The question is at which pressure the change in volume per atom of NaZnHCl2 (Pmmm) reaches -14.4 %, within 0.7 %. I answer it with PBEsol calculations in VASP 6.6.1. The available runs cover 5, 10, 15 and 20 GPa, with nothing in between.

The first run, at 20 GPa, gives -22.7 %. A value below the target came from the very first run, which used an extreme setting. Only the settings on the opposite side are left, and 15 GPa is tried next, giving -19.2 %.

From the last two runs, a linear estimate gives about 8.1 GPa. The nearest available setting is 10 GPa, and there I get -14.8 %. This lies within the tolerance, so I stop the search.